### Searching films that contain indium for a chosen surface energy

A surface energy of 0.25 J/m², within 0.04 J/m², is wanted from one of 14 films that contain indium. Calculations with MACE-MPA-0 in MACE 0.3.16 test the candidates one after another. Each candidate's mean nearest-neighbour distance, taken from earlier calculations:

| candidate | crystal structure | film | mean nearest-neighbour distance (Å) |
|---|---|---|---|
| GaInN2(11-20) | P3m1 | 8.4 Å | 1.98 |
| Sr2InSbN4(100) | C2/m | 5.8 Å | 2.31 |
| ScAl2InO6(010) | P2_1/c | 5.1 Å | 1.86 |
| InP(110) | zinc blende | 10.4 Å | 2.55 |
| In2SbAs(11-20) | R-3m | 8.3 Å | 2.81 |
| AlInSbAs(11-20) | R3m | 5.9 Å | 2.66 |
| ThInNi(10-10) | P-62m | 12.5 Å | 2.80 |
| InN(110) | rock salt | 8.2 Å | 2.29 |
| AlIn2Sb3(11-20) | P3m1 | 9.1 Å | 2.76 |
| GaInO3(0001) | R-3 | 14.1 Å | 2.01 |
| GaInSb2(010) | Cm | 11.6 Å | 2.92 |
| La2ScInO6(010) | P2_1/c | 8.5 Å | 2.16 |
| AlInCu2O4(11-20) | P-3m1 | 7.8 Å | 1.89 |
| Na3In(100) | I4/mmm | 9.7 Å | 3.30 |

Earlier results on films that contain indium show mean nearest-neighbour distance and surface energy moving in opposite directions in most cases. So a larger mean nearest-neighbour distance points to a lower surface energy.

The first candidate is AlInSbAs(11-20). Its surface energy comes out as 0.38 J/m². The value is too high. Next comes ThInNi(10-10), whose mean nearest-neighbour distance is larger, at 2.80 Å. It gives 1.20 J/m². With ThInNi(10-10), the value moved away from the target. So the mean nearest-neighbour distance does not settle the result by itself. We keep searching. Since the value is too high, the next candidate has a larger mean nearest-neighbour distance. That is Na3In(100), with 3.30 Å. Its result is 0.26 J/m². This crystal fits. No further candidate is needed.